## Finding a wanted density among crystals of three elements

Calculations with PBEsol in VASP 6.6.1 are run on 12 crystals of three elements, one after the other, until one has a density of 5.80 g/cm³ within 0.30 g/cm³. We already have the mean atomic mass for every candidate, as follows.

```
candidate	structure	mean atomic mass (u)
LuYB8	Pmc2_1	35
Bi2Se2S	Pnma	122
AlAuO2	P6_3/mmc	64
TaSi2C3	I-4m2	46
NbNi4Sn	F-43m	74
HfW3O8	Pmmm	72
Cs3NiCl5	I4/mcm	71
TiAlN2	I-42d	26
HfTa3N4	R-3m	97
Mn2Ni5Pd	Pmmm	64
Ni2CuTe4	spinel	99
Mo2AlC	P6_3/mmc	58
```

Earlier data on crystals of three elements show a trend. A higher mean atomic mass mostly comes with a higher density.

The first candidate is TaSi2C3. Its density comes out at 6.52 g/cm³. To bring the value down, a crystal with a lower mean atomic mass is chosen. This is LuYB8 (35 u), which gives 5.95 g/cm³. This is the crystal sought. The search ends after two runs.